**Finding a crystal with a wanted mean nearest-neighbour distance among crystals of space group Amm2**

We calculate the mean nearest-neighbour distance of 10 crystals of space group Amm2 with PET-MAD-S 1.6 in UPET 0.3.1, one candidate at a time, until one comes within 0.030 Å of 2.086 Å.

The table below lists the mean atomic mass of each candidate, which is already known.

| candidate | mean atomic mass (u) |
|---|---|
| MgCd | 68.4 |
| Zr3HfCN3 | 63.3 |
| GaAl3As4 | 56.3 |
| Cu3SbS4 | 55.1 |
| Zr3TiN2 | 58.3 |
| AlGa2In3N6 | 49.6 |
| TiWSi4 | 57.3 |
| CsSnIBr2 | 107.7 |
| Ta3VSe10 | 98.8 |
| Zr5Hf5Pt6 | 157.4 |

In earlier results for crystals of space group Amm2, the mean nearest-neighbour distance was mostly larger where the mean atomic mass was higher. We use that to pick the next candidate.

1. Our first calculation is for Zr3TiN2, with a result of 2.183 Å.
2. We need to come down, so we try AlGa2In3N6, whose mean atomic mass of 49.6 u is lower. The calculation gives 2.099 Å.

That matches 2.086 Å within the tolerance, so this crystal is the one, found after two runs.